Using UPET with PET-OMat-S, we calculate the bulk modulus of one candidate at a time until one of the 17 crystals of three elements comes within 10 GPa of 289 GPa.

For each candidate, the volume per atom is known from previous calculations. We list these values first.

<table>
<tr><th>candidate</th><th>structure</th><th>volume per atom (Å³)</th></tr>
<tr><td>Co5AuSn2</td><td>Amm2</td><td>14.0</td></tr>
<tr><td>ZrTa4C5</td><td>C2/m</td><td>11.5</td></tr>
<tr><td>CrCuS2</td><td>R-3m</td><td>18.6</td></tr>
<tr><td>ScHf2V</td><td>Pmm2</td><td>20.6</td></tr>
<tr><td>WMoO6</td><td>Fm-3m</td><td>14.1</td></tr>
<tr><td>Ta3WN4</td><td>P-6m2</td><td>10.8</td></tr>
<tr><td>NbMoN2</td><td>Pmm2</td><td>10.6</td></tr>
<tr><td>NiPdSi4</td><td>R-3m</td><td>14.8</td></tr>
<tr><td>TaNi2Si</td><td>P4mm</td><td>12.8</td></tr>
<tr><td>TiVGe2</td><td>Immm</td><td>15.4</td></tr>
<tr><td>In3Ni2Pd</td><td>Cmmm</td><td>18.7</td></tr>
<tr><td>Fe4CoPd5</td><td>P4/mmm</td><td>13.7</td></tr>
<tr><td>Co2NiPt5</td><td>I4/mmm</td><td>14.1</td></tr>
<tr><td>LiAl2Rh</td><td>Heusler</td><td>13.7</td></tr>
<tr><td>MnIn2Ni</td><td>P4/mmm</td><td>16.6</td></tr>
<tr><td>VPt2Si3</td><td>Pmc2_1</td><td>14.5</td></tr>
<tr><td>TaVC2</td><td>Imm2</td><td>10.5</td></tr>
</table>

For crystals of three elements, earlier results give a useful rule: the volume per atom and the bulk modulus mostly move in opposite directions, so a larger volume per atom points to a lower bulk modulus. We let this guide the search.

We begin with LiAl2Rh, which gives 118 GPa. We fell short, so next comes TaVC2, whose volume per atom of 10.5 Å³ is smaller. Its result is 291 GPa. So this crystal fits the target within the tolerance, and we stop here.